# Search for the strain along [100] under uniaxial stress that gives HgCdTe2 (P-4m2) the wanted uniaxial stress

For HgCdTe2 (P-4m2), the strain along [100] under uniaxial stress was sought at which the calculated uniaxial stress equals 0.95 GPa within 0.09 GPa. All runs used Stillinger-Weber in LAMMPS 22 Jul 2025. At -2, -1, +1 and +2 %, and at no other setting, runs could be performed.

The first run, at -2 %, gives -0.96 GPa. It is known that more stretching needs more tensile stress. With the current value too low, +1 % is chosen next and yields 0.48 GPa. Next, +2 % is chosen as the available setting nearest to +2.0 %, where a straight line through the last two results meets the target. It gives 0.93 GPa. The result meets the target of 0.95 GPa within the tolerance, which ends the search.